# Finding the biaxial strain in the (110) plane that gives La2PbS4 (I-42d) the wanted density

Here the target is a density of 6.38 g/cm³ for La2PbS4 (I-42d), within 0.01 g/cm³, and the quantity we vary is the biaxial strain in the (110) plane. Calculations are done with PBEsol in VASP. Keep in mind that calculations are available only at -2.4, -1.6, -0.8 and 0 %, so the answer has to be one of these settings.

We start at 0 % and obtain 6.25 g/cm³.
So far the result is too low. Recall that stretching a crystal usually lowers its density. Following that, we try -0.8 % next and obtain 6.30 g/cm³.
A linear estimate from the last two points puts the target near -2.08 %. We take the closest setting, -2.4 %, and obtain 6.38 g/cm³.
That is within the tolerance, which ends the search after three runs.